Among 11 crystals that contain cadmium, we seek one with a bulk modulus of 53.4 GPa within 2.0 GPa. The calculations use PBEsol as implemented in VASP, one candidate at a time.

The following table lists the formation energy of every candidate from earlier calculations.

```
candidate   structure  formation energy (eV/atom)
CdHg4Te5         Imm2                      -0.188
TiCd2SnO6          R3                      -1.917
Cd4Te2SeS        Pmm2                      -0.458
ZnCdSe2          P3m1                      -0.585
Cd4TeSeS2          Cm                      -0.516
Cd4Te2SeS         R3m                      -0.449
CsCd4P3        P4/mmm                      -0.176
Ca4ZnCdN4        Cmmm                      -0.713
SrCdF4         P4/nmm                      -3.049
BaSrCd4As4       C2/m                      -0.624
ZnBeCdSe3        P3m1                      -0.596
```

Among crystals that contain cadmium, those with a higher formation energy mostly have a lower bulk modulus, according to earlier results. The search uses this trend.

The first candidate is ZnBeCdSe3. Its bulk modulus comes out as 62.2 GPa. The value lies above the target, so we move to a higher formation energy. Cd4Te2SeS (R3m) has -0.449 eV/atom and gives 47.2 GPa. The value lies below the target, so we move to a lower formation energy. ZnCdSe2 has -0.585 eV/atom and gives 56.6 GPa. This exceeds the target. The next candidate has a higher formation energy. We choose Cd4TeSeS2, with -0.516 eV/atom, which yields 51.9 GPa. The search is complete after four runs, as this crystal meets the target within the tolerance.